The aim is to determine at which strain along [010] under uniaxial stress the net spin moment per atom of Co2RhIr (Cm) reaches 0.51 μB, within 0.01 μB. This is addressed with calculations at the optB88-vdW level in SIESTA 5.4.2. Structural relaxation had been performed separately, with PBEsol, before the values reported here were computed. Calculations are available only at -2, -1, 0, +1 and +2 %.

Starting at +1 %, the calculation gives 0.58 μB. This is above the target. As a single run does not show which direction to take, a second run is made at -1 %. It gives 0.53 μB. On a linear estimate from the last two points, the target would be met at about -1.8 %. A run at -2 %, the nearest setting available, gives 0.51 μB. With this result inside the tolerance, the search is complete after three runs.